Target: effective electron mass of 0.877 mₑ (tolerance 0.030 mₑ). Candidates: 11 crystals that contain scandium. Method: LDA, SIESTA 5.4.2, one candidate per run.

Earlier calculations give the following band gap for each candidate.

| candidate | band gap (eV) |
|---|---|
| ScPbSe2I (I-4m2) | 0.77 |
| ScInS3 (P6_3/mmc) | 0.80 |
| ScNbO4 (Pc) | 2.60 |
| Sc2Ge2O5 (P-3m1) | 0.87 |
| ScGeSe2I (I-4m2) | 0.78 |
| ScAlSb2O6 (Pmm2) | 0.79 |
| ScAl2GaO6 (R3) | 4.61 |
| Y3Sc2Ga3N8 (Cm) | 1.39 |
| MgScS2I (I-4m2) | 1.89 |
| Sc2AlGaInN5 (Imm2) | 1.36 |
| ScSnSe2I (I-4m2) | 0.52 |

Earlier results for crystals that contain scandium show that those with a larger band gap mostly have a larger effective electron mass. This guides the choice of candidates. For ScGeSe2I, the first candidate, the calculation gives 0.197 mₑ. Too low. Next candidate with a larger band gap: ScNbO4 (2.60 eV), result 1.618 mₑ. Fitting a straight line to the last two points gives a band gap of about 1.65 eV. MgScS2I, at 1.89 eV, is the nearest match left. It yields 0.893 mₑ. This crystal fits the search, which ends after three runs.